### Screening crystals of two elements by density

From 14 crystals of two elements, find one with a density of 4.08 g/cm³, to within 0.20 g/cm³. Candidates are calculated singly with PBEsol in the unnamed code. Each candidate's mean atomic mass is listed here:

| candidate | structure | mean atomic mass (u) |
|---|---|---|
| La3Tl | Cu3Au type | 155.3 |
| CoGe | C2/m | 65.8 |
| ScFe2 | cubic Laves | 52.2 |
| Ge8S7 | P1 | 53.7 |
| HfO3 | P2_1/m | 56.6 |
| Al2O3 | P-3m1 | 20.4 |
| SrO | P3m1 | 51.8 |
| Si7Ge | P-42m | 33.7 |
| TlSe | I4/mcm | 141.7 |
| PtSb | rock salt | 158.4 |
| Be2C | antifluorite | 10.0 |
| Mg2C | Pn-3m | 20.2 |
| Ge7Sn | P-43m | 78.4 |
| BaO | NiAs type | 76.7 |

Among crystals of two elements, a higher mean atomic mass has mostly gone with a higher density in earlier results, so the search uses this as a guide. First comes Ge8S7. Its density is 4.36 g/cm³. To bring the value down, SrO is taken next, since its mean atomic mass is lower (51.8 u). The result is 4.07 g/cm³. Match found. The search is complete after two runs.